Which of 10 crystals that contain arsenic has an effective electron mass of 0.318 mₑ, within 0.010 mₑ? The effective electron mass is calculated for one candidate at a time with LAK in VASP. Structural relaxation preceded the calculations and was done with PBE.

For each candidate, earlier calculations provide the minimum direct gap:

| candidate | structure | minimum direct gap (eV) |
|---|---|---|
| AlGa4As5 | R3m | 1.255 |
| Al5AsP4 | R3m | 3.078 |
| Al5Sb3As2 | I-4m2 | 1.638 |
| In3AsP2 | I-4m2 | 1.036 |
| CaIn2AsP | P6_3mc | 1.018 |
| Al2Ga2InAs5 | Cm | 1.385 |
| Al2Ga3As5 | I-4m2 | 1.644 |
| Al2In2AsP3 | R3m | 2.248 |
| Al3Ga2AsP4 | R3m | 2.170 |
| Al2BSbAs2 | Cm | 0.623 |

Earlier results for crystals that contain arsenic show that those with a larger minimum direct gap mostly also have a larger effective electron mass. This guides the choice of candidates.

For Al2BSbAs2, the first candidate, the result is 0.270 mₑ. For In3AsP2, chosen for its larger minimum direct gap of 1.036 eV after a result that was too low, the calculation gives 0.074 mₑ. With In3AsP2, the result moved away from the target, so factors other than the minimum direct gap play a part. The search goes on. Since the result is too low, the next candidate has a larger minimum direct gap. Al2In2AsP3, with 2.248 eV, gives 0.323 mₑ. This is the crystal that was looked for, and the search ends here.